Volume per atom of LaGaO3 (R-3c) as a function of share of Ga replaced by Al

Question: at which share of Ga replaced by Al does the volume per atom of LaGaO3 (R-3c) reach 12.152 Å³, within 0.050 Å³? We answer this with MACE-MPA-0 calculations in MACE 0.3.16. The list of possible settings is fixed: 0, 25, 50, 75 and 100 %. Runs at other settings are not possible.

The search begins at 75 %, with a result of 11.412 Å³.

We are below the target. With one point the direction is unclear, so the next run is at 25 %. It yields 11.890 Å³.

The direction was right, but the step was too small. The next run is at 0 %, and it gives 12.130 Å³.

That is within the tolerance of the target. The search ends here.